Target: a minimum direct gap of 2.073 eV, within 0.090 eV, among 14 crystals that contain selenium. Candidates are calculated sequentially with LAK in VASP. The table below gives the known mean atomic mass of every candidate.

| candidate | structure | mean atomic mass (u) |
|---|---|---|
| Zn5TeSeS3 | Imm2 | 63.0 |
| Zn3CdSe2S2 | P3m1 | 66.3 |
| MgZn2SeS2 | P3m1 | 49.7 |
| BeSeO4 | I-4 | 25.3 |
| ZnSe | zinc blende | 72.2 |
| SrHfSe3 | cubic perovskite | 100.6 |
| MgCdSe2 | P-4m2 | 73.7 |
| AlAgSeS | I2_12_12_1 | 61.5 |
| TiPbSe3 | P4mm | 98.4 |
| CdSe | wurtzite | 95.7 |
| NaYSe2 | R-3m | 67.5 |
| Pb2TeSe | P3m1 | 155.2 |
| Rb2Se | antifluorite | 83.3 |
| RbLaSe2 | R-3m | 95.6 |

In earlier results for crystals that contain selenium, crystals whose mean atomic mass is higher mostly have a minimum direct gap that is smaller. This trend steers the search. The calculation for AlAgSeS, the first candidate, yields a minimum direct gap of 2.477 eV. The result lies above the target. We therefore move to a higher mean atomic mass and try ZnSe (72.2 u), which gives 2.135 eV. This is the crystal the search was looking for, so it ends here.